# Locating a target density of states near the Fermi level within crystals that contain titanium

Among 10 crystals that contain titanium, a crystal with a density of states near the Fermi level of 1.065 states/eV per atom (tolerance 0.030 states/eV per atom) is sought. Each candidate is calculated separately with LDA (VWN) in FLEUR. Structural relaxation was performed separately, with PBE.

The mean atomic mass of each candidate is already known and is listed below.

| candidate | structure | mean atomic mass (u) |
|---|---|---|
| TiAlWMo | F-43m | 88.66 |
| TiIr | CsCl type | 120.04 |
| TiSi | Pnma | 37.98 |
| ZrTi3NbN5 | I4mm | 39.78 |
| TiMoN2 | P3m1 | 42.96 |
| TiSiGe | C2/c | 49.53 |
| TiCrN2 | P4/mmm | 31.97 |
| TiNbSi2 | Immm | 49.24 |
| TiNb3N4 | R-3m | 47.83 |
| TiMnCo2 | Heusler | 55.17 |

Earlier results for crystals that contain titanium show that those with a higher mean atomic mass mostly have a higher density of states near the Fermi level. This guides the choice of candidates. Candidate 1: TiNbSi2. Calculated density of states near the Fermi level: 0.498 states/eV per atom. To raise the result, TiMnCo2 is chosen, whose mean atomic mass is higher (55.17 u). Its value is 0.530 states/eV per atom. The value is too low. TiAlWMo, with its higher mean atomic mass of 88.66 u, is calculated next and yields 1.072 states/eV per atom. The result agrees with the target of 1.065 states/eV per atom within the tolerance. This crystal is therefore the one sought, found after three runs.